## Which biaxial strain in the (0001) plane gives the wanted density for MgZnSe2 (P3m1)

Target: a density of 4.33 g/cm³ for MgZnSe2 (P3m1), within 0.01 g/cm³. The setting to vary is the biaxial strain in the (0001) plane. All runs use PBEsol in Quantum ESPRESSO 7.5. The search is limited to -1.5, -1, -0.5 and 0 %. Runs cannot be made at any other setting.

At −0.5 %, the first calculation gives 4.28 g/cm³.

So far the result is too low. Since stretching a crystal usually lowers its density, the search moves to −1.5 %. That run gives 4.33 g/cm³.

This is within the tolerance. The search ends.